## Selection by density within crystals of space group C2/m

The aim of this search is to find which of 10 crystals of space group C2/m has a density of 5.76 g/cm³, within 0.20 g/cm³. The density is calculated for one candidate at a time with r2SCAN in the unnamed code.

The known values of mean atomic mass for the candidates are collected in the table below.

```
candidate	mean atomic mass (u)
TaAsP	95.6
Sr4NbRhO8	48.2
Sc6As2S	50.2
Mg4ZrHfO8	35.4
LiGaCo2O4	32.3
Ta2Cl	132.4
Sr4NbAlO8	42.7
HfCoNiSi2	70.5
In2Si2O7	36.2
Y2InCu3O6	48.3
```

Earlier results for crystals of space group C2/m show that those with a higher mean atomic mass mostly have a higher density, and this guides the choice of candidates. The search started from In2Si2O7, for which the calculated density is 5.01 g/cm³. Because the result is too low, a candidate with a higher mean atomic mass followed, namely Sr4NbAlO8 with 42.7 u. The calculated value is 5.20 g/cm³. A linear estimate from the last two results suggests a mean atomic mass of roughly 61.9 u. The closest remaining candidate is HfCoNiSi2, with 70.5 u, whose calculation yielded 8.86 g/cm³. From a linear estimate through the last two points, a mean atomic mass of about 47.0 u is expected to meet the target. Sr4NbRhO8, with 48.2 u, lies closest, and it gave 5.64 g/cm³. As this agrees with the target of 5.76 g/cm³, the crystal in question is the one sought, found after four runs.